Solution: tuning the lattice parameter a of W (bcc) through the pressure

Question: for which pressure is the lattice parameter a of W (bcc) equal to 3.104 Å, within 0.002 Å? I settle it with calculations at the EAM level in LAMMPS. I can only carry out calculations at 0, 5, 10 and 15 GPa and at no other setting.

At 0 GPa I obtain 3.140 Å.

With the value too high, I use the fact that pressure usually shortens the lattice parameters and pick 10 GPa next. This gives 3.108 Å.

Still not far enough. I move on to 15 GPa and obtain 3.097 Å.

Since 10 GPa and 15 GPa are adjacent settings whose results straddle the target of 3.104 Å, and both fall outside the tolerance, no setting succeeds. I report 10 GPa as the closest, with 3.108 Å, and an interpolated estimate of about 11.8 GPa.